Among 16 crystals that contain gallium, we look for a minimum direct gap of 3.19 eV, allowing a tolerance of 0.10 eV. The minimum direct gap is computed with revPBE+D3(BJ) in GPAW 26.7.0, one candidate at a time. The crystal structures had been relaxed with PBE before these calculations.

The mean atomic mass of each candidate is already known and is listed below.

```
candidate   structure  mean atomic mass (u)
LuAlGa2O6          R3                    44
AlGa5P6            Cm                    47
LuAlGa2S6          R3                    53
GaInAsP           R3m                    73
Al2GaInO6          R3                    33
AlGa4P5          Imm2                    46
Al2Ga2AsP3       Amm2                    45
Al2GaInN4       P-42m                    37
Ga3AlN4            Cm                    37
GaInN2           P3m1                    53
Al4GaBN6           Cm                    23
GaN          wurtzite                    42
GaAlP2           P3m1                    40
AlGa2P3          C222                    43
Ga5SbP4          Imm2                    59
Al2GaAs2P        P3m1                    51
```

In crystals that contain gallium, as earlier results show, those with a higher mean atomic mass mostly have a smaller minimum direct gap. The search is directed accordingly.

Starting with Al2GaInN4, we obtain a minimum direct gap of 1.82 eV.

Since the result is too low, the next candidate should have a lower mean atomic mass. We choose Al4GaBN6, with 23 u, and obtain 3.50 eV.

The result lies above the target. Moving to a higher mean atomic mass, we calculate Al2GaInO6 (mean atomic mass 33 u) and find 3.19 eV.

This value agrees with the target of 3.19 eV within the tolerance, so this crystal is the one looked for.